Which pressure gives InCu2Ag (F-43m) the wanted mean nearest-neighbour distance

We search for the pressure that brings the mean nearest-neighbour distance of InCu2Ag (F-43m) to 2.7382 Å, allowing 0.0030 Å, using PBE in VASP 6.6.1. Only the settings 0, 2, 4, 6 and 8 GPa can be computed, and the search is restricted to them.

Starting from 6 GPa, the calculation returns 2.7058 Å.

The value so far is too low. Since pressure usually brings the atoms closer together, the next run moves to 2 GPa. It gives 2.7361 Å.

That meets the target of 2.7382 Å within the tolerance. The search ends after two runs.